**A target band gap sought within crystals that contain cadmium**

From a set of 9 crystals that contain cadmium, a crystal with a band gap of 1.36 eV (tolerance 0.06 eV) is sought. The calculations are carried out with GLLB-SC in GPAW, for one candidate at a time. The structural parameters on which these values rest were obtained in an earlier relaxation with HSE06.

For all candidates, the mean atomic mass is available in advance, as shown below.

```
candidate     structure  mean atomic mass (u)
MgCdS2             P3m1                  50.2
MgCd2HgSe4        I-42m                  95.7
CdS            wurtzite                  72.2
Cd4SiGeO8          P2/m                  48.5
CdZnS2            I-42d                  60.5
CdSiSbAs     I2_12_12_1                  84.3
CdSe        zinc blende                  95.7
ZnCdSi2As4          I-4                  66.7
CdSiAs2           I-42d                  72.6
```

Earlier results for crystals that contain cadmium show that those with a higher mean atomic mass mostly have a smaller band gap. This trend guides the choice of the next candidate. CdSiSbAs is taken as the starting candidate, and its band gap is found to be 0.60 eV. With the value too low, CdSiAs2 is chosen next for its lower mean atomic mass of 72.6 u. The calculation returns 1.32 eV. This is close enough to the target of 1.36 eV, and the search concludes with this crystal after two runs.